## Finding the isotropic strain at which Na (bcc) reaches a target shortest interatomic distance

The aim of this part is to find the isotropic strain at which the shortest interatomic distance of Na (bcc) reaches 3.707 Å, to within 0.007 Å, using PBEsol calculations in the unnamed plane-wave code. Only the settings -3, -2.5, -1, -0.5, 0, +0.5, +1, +1.5, +2.5 and +3 % were available for the runs.

The first run, at 0 %, gives 3.614 Å. It is known that stretching the lattice lengthens the bonds. As the current value was too low, this pointed towards +1.5 %, and that run returned 3.669 Å. Drawing a straight line through the last two results, the target would be reached at about +2.54 %. The closest setting available is +2.5 %, and it gives 3.705 Å. Since this result lies within the tolerance, the search was complete after three runs.

The following table brings together each of these runs, listed in the order they were done.

| strain (%) | shortest distance (Å) |
|---|---|
| 0 | 3.614 |
| 1.5 | 3.669 |
| 2.5 | 3.705 |